**Screening crystals of space group Pm that contain antimony by formation energy**

Among 12 crystals of space group Pm that contain antimony, one with a formation energy of 0.2241 eV/atom, within 0.0200 eV/atom, is wanted. The calculations are done with PET-MAD-S 1.6 in UPET, candidate by candidate.

Here are the candidates with their mean atomic mass, which is known in advance.

```
candidate      mean atomic mass (u)
Ga2In3SbAsP3                     77
Si3Pb3Sb8                       120
Ga4In4Sb7As                     104
Ga5Sb2AsP2                       73
Al12Sb2As9P                      53
Ga3SbN4                          48
In6Sb3As2P                      103
GaIn5Sb3As3                     103
AlGa7Sb2As5P                     73
Al6SbAs2P3                       44
Al2Ga4SbP2N3                     47
Al2GaIn5Sb2P6                    70
```

The choice of candidate is guided by earlier results for crystals of space group Pm that contain antimony, in which a higher mean atomic mass mostly came with a higher formation energy.

First, we calculate AlGa7Sb2As5P. The result is -0.3907 eV/atom.

Too low. The next choice is Si3Pb3Sb8, with a higher mean atomic mass of 120 u, and it yields 0.2327 eV/atom.

With a result this close to 0.2241 eV/atom, this crystal is the answer, found after two runs.